### ZnPt (P4/mmm): matching a target lattice parameter a through the share of Zn replaced by Ag

The task was to find the share of Zn replaced by Ag that brought the lattice parameter a of ZnPt (P4/mmm) to 2.8792 Å, within 0.0010 Å. Each run was a PET-MAD-S 1.6 calculation done in UPET. We restricted ourselves to 0, 25, 50, 75 and 100 %, because no calculations could be carried out at any other setting.

We began with a run at 100 %, which gave 2.8122 Å. We had started at one end of the range, and the result there was already too low. Because no setting lay further out on that side, the search could only continue in the other direction. The next run used 50 % and returned 2.8692 Å. The value moved toward the target but did not reach it. We went further to 25 %, which gave 2.8795 Å. That result fell within the tolerance of the target, and we ended the search after three runs. By interpolating between the runs, we found that the value would be exactly 2.8792 Å at about 25.7 %.